# Finding the biaxial strain in the (0001) plane that gives Ta2GeSnC2 (P3m1) a chosen mean nearest-neighbour distance

For Ta2GeSnC2 (P3m1), I searched for the biaxial strain in the (0001) plane that gives a mean nearest-neighbour distance of 2.1582 Å within 0.0005 Å, using calculations with LDA in GPAW. Only -1, -0.5, 0, +0.5 and +1 % could be used as settings in my runs.

At 0 %, where I began, the value came out as 2.1532 Å.

The value so far was too low. Since stretching a crystal usually moves its atoms apart, I moved to +1 %, which gave 2.1582 Å. The result is within the tolerance, which ended the search after two runs.